## A crystal with a chosen band gap, picked from crystals that contain gallium

Target: a band gap of 1.69 eV, within 0.09 eV. Candidates: 12 crystals that contain gallium. Each is calculated in turn with HLE17 in VASP 6.6.1. The crystal structures come from an earlier relaxation with r2SCAN. The table lists the mean atomic mass of all candidates, known beforehand.

```json
[
  {"candidate": "AlGa2In2P5", "structure": "R3m", "mean atomic mass (u)": 55.1},
  {"candidate": "GaP", "structure": "zinc blende", "mean atomic mass (u)": 50.3},
  {"candidate": "GaN", "structure": "wurtzite", "mean atomic mass (u)": 41.9},
  {"candidate": "Ga2InSbAs2", "structure": "P3m1", "mean atomic mass (u)": 87.6},
  {"candidate": "Al3Ga2As4P", "structure": "Imm2", "mean atomic mass (u)": 55.1},
  {"candidate": "Ga6As5N", "structure": "P31m", "mean atomic mass (u)": 67.2},
  {"candidate": "GaInAg2S4", "structure": "I-4", "mean atomic mass (u)": 66.1},
  {"candidate": "Mg2GaCuSe4", "structure": "I-42m", "mean atomic mass (u)": 62.2},
  {"candidate": "Sc4GaN5", "structure": "R-3m", "mean atomic mass (u)": 32.0},
  {"candidate": "GaIn3As4", "structure": "P3m1", "mean atomic mass (u)": 89.2},
  {"candidate": "GaInAu2S4", "structure": "I-4", "mean atomic mass (u)": 88.3},
  {"candidate": "Al3GaInN5", "structure": "R3m", "mean atomic mass (u)": 33.6}
]
```

For crystals that contain gallium, earlier results indicate that the band gap is mostly smaller where the mean atomic mass is higher. The search uses this to decide which candidate to try.

Mg2GaCuSe4 is calculated first. It gives 1.82 eV.

That is too high. So the next candidate has a higher mean atomic mass: GaInAg2S4, with 66.1 u. It gives 1.71 eV.

This is the crystal searched for. The search ends.